# Biaxial strain in the (0001) plane required for a target strain normal to the plane of NaSn2As2 (R-3m)

At which biaxial strain in the (0001) plane does the strain normal to the plane of NaSn2As2 (R-3m) reach 0.361 %, within 0.090 %? Calculations with r2SCAN in VASP answer this. The choice of setting is restricted to -1.5, -0.75, +0.75 and +1.5 %.

The search begins at +1.5 %, giving -0.921 %. With the value too low and given that a crystal that is stretched in a plane usually gets thinner across it, the next run uses -0.75 %. It gives 0.408 %. This meets the target within the tolerance, and no further runs are needed. Interpolated between runs, 0.361 % corresponds to about -0.670 %.